# Adjusting the pressure to obtain a chosen band gap for ZnGeO3 (R-3)

The aim is to find the pressure at which the band gap of ZnGeO3 (R-3) reaches 2.489 eV, within 0.010 eV. Calculations with PBE in FLEUR are used to answer this. The geometries of the crystals come from an earlier relaxation with PBEsol. Runs can be performed at 0, 1.5, 3 and 4.5 GPa, and at no settings in between.

The search begins at 3 GPa, with a result of 2.574 eV.

The result exceeds the target, and one run is not enough to tell which way to go. At 4.5 GPa, the second run yields 2.633 eV.

From the last two runs, a linear estimate puts the target at about 0.8 GPa. The closest setting available is 1.5 GPa, and there the result is 2.519 eV.

Since the change was in the right direction but too small, the next calculation goes further, to 0 GPa, and gives 2.456 eV.

Both neighbouring settings, 0 GPa and 1.5 GPa, miss the tolerance, although the target of 2.489 eV lies between their results. The search therefore reports 1.5 GPa as the closest, with 2.519 eV. Interpolating linearly between the two results gives an estimate of about 0.8 GPa.